## Mean nearest-neighbour distance of Na2MgZnAs2 (P-4m2) as a function of biaxial strain in the (001) plane

The question addressed here is which biaxial strain in the (001) plane gives Na2MgZnAs2 (P-4m2) a mean nearest-neighbour distance of 2.7461 Å, with a tolerance of 0.0004 Å. The answer is obtained from PET-MAD-S 1.6 calculations in UPET 0.3.1. The set of admissible settings is restricted to -2, -1, 0, +1 and +2 %.

The search begins at 0 %, where the result is 2.7495 Å. With the value too high, the relation that stretching a crystal usually moves its atoms apart determines the side on which to continue. The run at -1 % returns 2.7472 Å.

Moving in the same direction as before, the next run is made at -2 %. It gives 2.7461 Å. The deviation from 2.7461 Å is within the tolerance. The search is therefore complete after three runs.